The target is a volume per atom of 20.25 Å³, within 0.30 Å³, among 9 crystals of space group F-43m that contain oxygen. Each candidate's volume per atom is calculated in turn with WC in SIESTA. The mean atomic mass of each candidate is already known and is listed below.

| candidate | mean atomic mass (u) |
|---|---|
| BaNaRePbO6 | 65 |
| BaSrTiSnO6 | 49 |
| CaSO4 | 23 |
| CuSO4 | 27 |
| ZnSO4 | 27 |
| TaRuGePbO6 | 66 |
| TaFeGePbO6 | 61 |
| SrHfNbPbO6 | 66 |
| SrHfTiPbO6 | 62 |

In earlier results for crystals of space group F-43m that contain oxygen, the volume per atom was mostly smaller where the mean atomic mass was higher. I took this as the guide for the search.

For TaRuGePbO6, the first candidate, the result is 12.39 Å³.

Too low. I moved to a lower mean atomic mass with CuSO4 (27 u), which gives 20.37 Å³.

This is the crystal in question. The search is finished after two runs.